Among 12 crystals that contain magnesium, the aim is a minimum optical phonon frequency of 95.84 cm⁻¹ (tolerance 4.00 cm⁻¹). Candidates are calculated one by one using PET-OMat-S in UPET 0.3.1. The table lists the bulk modulus for every candidate, taken from previous calculations.

```
candidate	structure	bulk modulus (GPa)
K4MgAsP	R3m	15
MgSc4NiO8	F-43m	143
Mg2Cd4Se3S3	P3m1	49
MgHf11Si8	P4/m	136
Mg2Cd3TeSe4	Cm	42
MgCd5Te4Se2	P3m1	37
Mg4OsN4	P-43m	128
MgGeN2	R3m	125
Mg4Ni3Ag	Cmmm	83
Mg4ZrSi2SnN8	P1	139
Mg4SiGeO8	P3m1	108
MgZnFeNi	Pmm2	94
```

For crystals that contain magnesium, a higher minimum optical phonon frequency has mostly been found together with a higher bulk modulus, and the selection relies on this.

We start with MgCd5Te4Se2, which gives 18.66 cm⁻¹. Too low: the next candidate needs a higher bulk modulus. MgGeN2, at 125 GPa, yields 145.63 cm⁻¹. The last two results, joined by a straight line, point to a bulk modulus of roughly 90 GPa. MgZnFeNi, with 94 GPa, is nearest among those left and returns 98.38 cm⁻¹. This is the crystal sought, and the search ends after three runs.